Tuning the volume per atom of Pb2SeS (R-3m) by biaxial strain in the (11-20) plane

Goal: a volume per atom of 27.397 Å³ for Pb2SeS (R-3m), within 0.050 Å³, set by biaxial strain in the (11-20) plane. All runs are PET-OMAD-S calculations in UPET. Permitted settings for the runs are 0, +1, +2 and +3 %. Intermediate values are not available.

A first calculation at 0 % yields 27.052 Å³. The current value is too low, and stretching a crystal usually gives it more volume. The search therefore moves to +1 %. The result there is 27.369 Å³. This is close enough to 27.397 Å³. The search is complete.